The task is to find the biaxial strain in the (0001) plane at which BaSrZr2O6 (R3m) has a mean nearest-neighbour distance of 2.2496 Å, within 0.0010 Å. I use MACE-MPA-0 calculations in MACE 0.3.16 for it. The available runs cover 0, +0.75, +1.5 and +2.25 %, with nothing in between.

My first run is at +2.25 %. It gives 2.2612 Å. At this point the result is too high, and stretching a crystal usually moves its atoms apart. That points to +0.75 %, and the run there gives 2.2470 Å. Since the runs at +0.75 % and +2.25 % bracket the target, I run +1.5 % in between and get 2.2540 Å. Although 2.2496 Å falls between the results for the neighbouring settings +0.75 % and +1.5 %, neither of them comes within the tolerance, so the search ends without a match. Of the two, +0.75 % comes closest with 2.2470 Å, and interpolating linearly between them puts the target near +1.03 %.